**Selecting from crystals of space group I4mm by shear modulus**

We searched 11 crystals of space group I4mm for a shear modulus of 16.4 GPa within 3.0 GPa, calculating one candidate at a time with PET-MAD-S 1.6 in UPET.

The mean nearest-neighbour distance of each candidate is known from earlier calculations and listed below.

\begin{tabular}{lr}
\hline
candidate & mean nearest-neighbour distance (Å) \\
\hline
Na4Ag4Te2SeS & 2.86 \\
SrPd2AsP & 2.59 \\
SrAgSi3 & 2.68 \\
Cs2AgBiI5Br & 3.18 \\
AlGaInSb3 & 2.74 \\
AlGaInP3 & 2.44 \\
ScIrSi3 & 2.44 \\
AlGaInN3 & 2.00 \\
Ta2W2Mo & 2.76 \\
Cs2TeICl5 & 2.88 \\
AlGaInAs3 & 2.54 \\
\hline
\end{tabular}

The choice is guided by earlier results for crystals of space group I4mm: where the mean nearest-neighbour distance is larger, the shear modulus is mostly lower. Starting with AlGaInN3, the shear modulus comes out as 103.3 GPa. Since the value is too high, we pick Cs2TeICl5 with its larger mean nearest-neighbour distance (2.88 Å) and obtain 6.0 GPa. A straight line through the last two results puts the target at a mean nearest-neighbour distance of about 2.79 Å. Closest among those left is Ta2W2Mo (2.76 Å), which gives 77.7 GPa. From a straight line through the last two points, the mean nearest-neighbour distance should be near 2.86 Å. We choose Na4Ag4Te2SeS, with 2.86 Å, and obtain 15.3 GPa. That is within tolerance. This crystal is the one looked for, and the search ends.